# Matching the lattice parameter a of HfSnPb2O6 (P4/mmm) to a goal through the pressure

We want to find the pressure at which HfSnPb2O6 (P4/mmm) has a lattice parameter a of 4.128 Å, give or take 0.004 Å. To find it, we run MACE-MPA-0 calculations in MACE. The available settings are limited to 0, 2.5, 5 and 10 GPa.

The first run, at 0 GPa, gives 4.150 Å. Our current value is too high, and pressure usually shortens the lattice parameters. The search therefore moves to 2.5 GPa, which gives 4.129 Å. This lies within the tolerance around the target of 4.128 Å, and the search stops after two runs.